## Change in volume per atom of AlAs (zinc blende) as a function of pressure

Calculations with PBEsol, performed in GPAW, are used to determine the pressure at which AlAs (zinc blende) attains a change in volume per atom of −2.59 %, within 0.10 %. No settings other than 0.5, 1, 1.5 and 2 GPa are accessible to calculation.

The initial run is made at 0.5 GPa and gives −0.68 %. At the limit of the range the value obtained was higher than required. The search therefore moves inward to 1 GPa, for which the calculation gives −1.33 %.

A straight line through the last two runs reaches the target at about 1.97 GPa. The nearest available setting, 2 GPa, gives −2.58 %. This satisfies the tolerance. In total the search comprised three runs.